For Zn2SeS (P-4m2), we search for the biaxial strain in the (001) plane that gives a volume per atom of 20.349 Å³, with a tolerance of 0.030 Å³. The calculations use PBEsol in Quantum ESPRESSO. Runs can only be done at the following settings: -3, -2, -1 and 0 %.

Starting at -1 %, we obtain 20.522 Å³. It helps to remember that stretching a crystal usually gives it more volume. Our value is too high, so -2 % is the next setting on the right side, and it gives 20.346 Å³. This is within the tolerance of the target, so the search stops here. Between the runs, an interpolation puts exactly 20.349 Å³ at roughly -1.98 %.